**Tuning the mean nearest-neighbour distance of Sc12MnCoTe4 (P-62m) by pressure**

For Sc12MnCoTe4 (P-62m), the pressure is sought at which the mean nearest-neighbour distance comes to 2.746 Å, with a tolerance of 0.004 Å. Each run uses SevenNet-l3i5 as implemented in SevenNet. The available runs are restricted to the settings 0, 2, 4, 6 and 8 GPa.

A first calculation at 0 GPa gives 2.818 Å. The last value was too high. Because pressure usually brings the atoms closer together, the search continued at 2 GPa, where the value is 2.796 Å.

A straight line through the last two runs reaches the target at about 6.5 GPa. The nearest available setting is 6 GPa, which gives 2.760 Å. From the last two runs, a linear estimate puts the target at approximately 7.6 GPa. The next run is therefore at 8 GPa, the nearest setting available, and gives 2.744 Å. This lies within the tolerance, and the search is complete after four runs.

The following table summarises every run in the order in which it was carried out.

| pressure (GPa) | mean nearest-neighbour distance (Å) |
|---|---|
| 0 | 2.818 |
| 2 | 2.796 |
| 6 | 2.760 |
| 8 | 2.744 |